At what biaxial strain in the (001) plane does the strain normal to the plane of MgCu2 (cubic Laves) come to −2.12 %, within 0.20 %? To find out, we ran PBEsol calculations in VASP at several settings. The settings open to us are -2, -1, +1 and +2 %, and no runs are possible in between.

Starting from −2 %, the result is 2.25 %. Our current value is too high. Physics points the way here: a crystal that is stretched in a plane usually gets thinner across it. Following that, we moved to −1 % and obtained 1.08 %.

A straight line through the last two runs reaches the target at about +1.7 %. The nearest available setting is +2 %, and it gives −2.02 %. This meets the tolerance, and the search is finished.